To find which of 13 crystals that contain germanium reaches a minimum direct gap of 1.152 eV (within 0.100 eV), candidates were run one by one with WC in GPAW. For each candidate, the mean nearest-neighbour distance is already known from earlier calculations:

| candidate | structure | mean nearest-neighbour distance (Å) |
|---|---|---|
| SiGe | zinc blende | 2.41 |
| Si3Ge | P3m1 | 2.37 |
| SiGe6O8 | F-43m | 1.84 |
| HfNiGe | half-Heusler | 2.51 |
| GeF3 | Fm-3m | 1.87 |
| Mg2GeO4 | spinel | 1.88 |
| GeO2 | rutile | 1.89 |
| Si5GeC6 | P31m | 1.89 |
| GeSe2 | I-42d | 2.38 |
| SiGe | P-6m2 | 2.40 |
| GeTe | rock salt | 2.95 |
| Si7Ge | P-4m2 | 2.36 |
| SrGaGeH | P3m1 | 2.13 |

For crystals that contain germanium, earlier results link a larger mean nearest-neighbour distance to a smaller minimum direct gap in most cases. The choice of candidates follows that trend.

Run 1: GeSe2, with 1.541 eV.

The value is above target. A larger mean nearest-neighbour distance should help, so HfNiGe (mean nearest-neighbour distance 2.51 Å) was run next and gives 1.217 eV.

The crystal meets the requirement, so no further candidates are checked. Total: two runs.